## Finding the biaxial strain in the (001) plane that gives Ca2Sn3Pb3 (P-4m2) a chosen density

PET-OMAD-S calculations in UPET are used to find the biaxial strain in the (001) plane at which the density of Ca2Sn3Pb3 (P-4m2) equals 8.08 g/cm³ to within 0.01 g/cm³. Runs are available at -1.5, -0.75, 0, +0.75 and +1.5 % and at no other settings.

At +0.75 %, the starting point, the calculation yields 7.99 g/cm³. The value obtained so far is too low. Since stretching a crystal usually lowers its density, the next run uses -0.75 %, which gives 8.08 g/cm³. The result is close enough to the target of 8.08 g/cm³, and no further runs are needed.